Which of 9 crystals of two elements has a bulk modulus of 41 GPa, within 4 GPa? The bulk modulus is calculated with PBE in GPAW 26.7.0, one candidate at a time.

The following values of volume per atom come from earlier calculations on the candidates.

| candidate | structure | volume per atom (Å³) |
|---|---|---|
| GaAs | wurtzite | 23.98 |
| Si3C | Fmm2 | 15.73 |
| AgAu | P4/mmm | 17.95 |
| HfS | rock salt | 17.26 |
| CuMo | P4/mmm | 13.91 |
| InTe | CsCl type | 28.90 |
| YAg | CsCl type | 24.13 |
| Si3As4 | P6_3/m | 25.57 |
| KI | CsCl type | 40.65 |

Within crystals of two elements, earlier data link a larger volume per atom with a lower bulk modulus in most cases. This guides the choice, and the rule is not applied beyond crystals of two elements.

The search begins with Si3As4, whose bulk modulus comes out at 52 GPa. Too high: the search moves to a larger volume per atom, choosing InTe (28.90 Å³). The result is 38 GPa. The value lies within the tolerance, so this crystal is the answer to the search.